Among 11 tin vacancies, one with a defect formation energy within 0.10 eV of 1.56 eV is sought. Calculations with PBE in the unnamed plane-wave code are run for one candidate at a time.

From earlier calculations, the candidates have the following values of the outward shift of the neighbours.

```
candidate   crystal structure                                      defect  mean outward shift of neighbours (Å)
ZnSnP2                  P-4m2                Sn vacancy, cell of 31 atoms                                -0.063
Si2GeSn                   R3m                Sn vacancy, cell of 51 atoms                                -0.542
GeSnO4                   Cmmm                Sn vacancy, cell of 23 atoms                                 0.059
Cs2SnI6                 Fm-3m                Sn vacancy, cell of 35 atoms                                -0.019
Si5Ge3Sn6                  Cm  Sn vacancy (site 6 of 6), cell of 27 atoms                                -0.680
ZrSnTe4                     –         Sn vacancy, sheet, cell of 35 atoms                                -0.076
GeSn2C                    R3m  Sn vacancy (3-fold site), cell of 27 atoms                                 0.464
GeSnSb2Te5                 Cm                Sn vacancy, cell of 35 atoms                                 0.006
ZrSnC2                   P3m1  Sn vacancy (site 3 of 4), cell of 47 atoms                                 1.531
GeSn                     Pmma                Sn vacancy, cell of 31 atoms                                -0.466
ZrPdSn           half-Heusler                Sn vacancy, cell of 23 atoms                                 0.018
```

Among tin vacancies, a larger outward shift of the neighbours has mostly gone with a higher defect formation energy in earlier results, and the search uses this as a guide.

Starting with the Sn vacancy in Cs2SnI6, the calculation gives 4.95 eV. With the result too high, the Sn vacancy in Si5Ge3Sn6 follows, having a smaller outward shift of the neighbours of -0.680 Å. It gives 0.95 eV. The last two results, joined by a straight line, point to an outward shift of the neighbours near -0.579 Å. Next is the Sn vacancy in Si2GeSn, whose outward shift of the neighbours of -0.542 Å is the closest remaining. The result is 1.29 eV. By a linear estimate from the last two results, the target corresponds to an outward shift of the neighbours of about -0.432 Å. Among those left, the Sn vacancy in GeSn is nearest with -0.466 Å. It gives 1.60 eV. This is the crystal that was looked for, so the search ends here.